Among 13 crystals of three elements, I looked for a density of 2.408 g/cm³ to within 0.200 g/cm³, calculating one candidate at a time with PBE in GPAW 26.7.0.

The table gives the mean atomic mass of each candidate, which I knew beforehand:

```
candidate                  mean atomic mass (u)
AlCu4Si (P-6m2)                              52
CuGe2N3 (Cmc2_1)                             42
ScNbFe4 (P-6m2)                              60
Si5Ge6Sn (Pm)                                58
AlInO3 (cubic perovskite)                    38
Ta2WMo3 (Amm2)                              139
TiTa3P4 (Pm-3m)                              89
Al3BP4 (Cm)                                  27
SnCO4 (I-4)                                  32
Al2SiO5 (C2/c)                               20
KInTe2 (I4/mcm)                             102
Ga4AgPt (P4/mmm)                             97
GaTlBi2 (P4/mmm)                            173
```

To pick the next candidate, I leaned on a pattern seen in earlier results for crystals of three elements: where the mean atomic mass is higher, the density is mostly higher as well.

I began with Ga4AgPt and got 8.118 g/cm³. That is too high, so next comes a crystal with a lower mean atomic mass: Al3BP4, with 27 u. It gives 2.421 g/cm³. This is the crystal I was looking for, and the search ends after two runs.